The question was at which pressure the volume per atom of Sn9Pb (C2) comes to 27.402 Å³, within 0.090 Å³. I answered it by calculations with PBE+D3(BJ) in CP2K. Runs are possible only at the following settings: 0, 1, 2 and 4 GPa.

The first run, at 0 GPa, gave 28.439 Å³. It is known that pressure lowers the volume per atom. As the value was too high, the next run used 2 GPa, and the result was 27.399 Å³. As this is within the tolerance, no further runs were needed. The search took two runs in total. Between the runs, exactly 27.402 Å³ would lie at about 1.99 GPa, by interpolation.